We ask at which pressure the density of Ta2O5 (Cmmm) reaches 7.42 g/cm³, within 0.01 g/cm³, and answer this with PBE calculations in ABINIT 10.8.3. Calculations are available only at the following settings: 0, 2.5, 5 and 7.5 GPa.

We begin at 5 GPa, where the calculation yields 7.58 g/cm³. The current value is too high, and the physics offers a clear guide here: pressure raises the density. Following this, the search turns to 0 GPa, where the value is 7.42 g/cm³. The value falls within the tolerance, and the search stops here, having used two runs.